# Mean nearest-neighbour distance of TiNb3N4 (R-3m) as a function of pressure, and where it meets the target

The question here is at which pressure the mean nearest-neighbour distance of TiNb3N4 (R-3m) reaches 2.1582 Å, within 0.0006 Å. I answered it with AM05 calculations in SIESTA 5.4.2. I should say that runs are possible at 0, 1.5, 3 and 6 GPa and at nothing in between.

The first run, at 0 GPa, gave 2.1618 Å. The value so far is too high. Since pressure usually brings the atoms closer together, the next setting belongs on the side that corrects this, so I tried 1.5 GPa, which gives 2.1586 Å. That meets the target within the tolerance, so there was no need to go further. In all, the search used two runs.